Finding a crystal with a given electron affinity among single layers

Exercise: which of 9 single layers has an electron affinity of 2.010 eV, within 0.080 eV? The electron affinity is calculated with WC in GPAW 26.7.0, one candidate at a time. Before these calculations, the structures had been relaxed with PBEsol. The table lists the band gap for each candidate. These values come from earlier calculations.

| candidate | band gap (eV) |
|---|---|
| SnS | 1.2 |
| ZrHfP2ICl | 1.1 |
| GeSnSe4 | 0.2 |
| MnCdBr4 | 1.8 |
| CrBrO | 0.5 |
| CrBr3 | 1.6 |
| MnCdBr2Cl2 | 2.0 |
| CdBi2S4 | 1.0 |
| PbO | 2.7 |

Earlier results for single layers show that those with a larger band gap mostly have a smaller electron affinity. We use this to choose the next candidate.

The search begins with MnCdBr2Cl2, which gives 4.111 eV. Too high. We move to a larger band gap and choose PbO (2.7 eV). This gives 2.007 eV. This crystal is the one we were looking for.